### Finding the biaxial strain in the (001) plane that gives AlB5P3N3 (Cm) a chosen band gap

Calculations with GFN1-xTB, run in tblite 0.8.0, can tell us at which biaxial strain in the (001) plane the band gap of AlB5P3N3 (Cm) comes to 0.53 eV, within a tolerance of 0.01 eV. These calculations start from structures that had already been relaxed, using PBE+D3(BJ) rather than the method applied here. The calculations can only be carried out at a fixed set of settings, namely -2.4, -1.6, -0.8 and 0 %.

Starting at 0 %, the calculation returns 0.60 eV. The first run already used a setting at one end of the available range, and its result came out too high. That leaves only settings on one side to try, so the next run uses -0.8 %. It gives 0.53 eV. This result is within the tolerance, which brings the search to an end.